For GeSb2Te4 (I-4m2), the aim is to find the pressure at which the density comes to 6.52 g/cm³ within 0.01 g/cm³. Calculations with PBEsol, carried out in VASP 6.6.1, settle the matter. Runs are possible at no settings other than 0, 0.5, 1, 1.5 and 2 GPa, so the question can be answered only to within the spacing of this set.

The search opens with a run at 0 GPa, which gives 6.39 g/cm³. It is known that pressure raises the density. With the current value too low, this fixes the side on which the search must continue, and the run with 1 GPa returned 6.52 g/cm³. With this value inside the tolerance, the search comes to an end.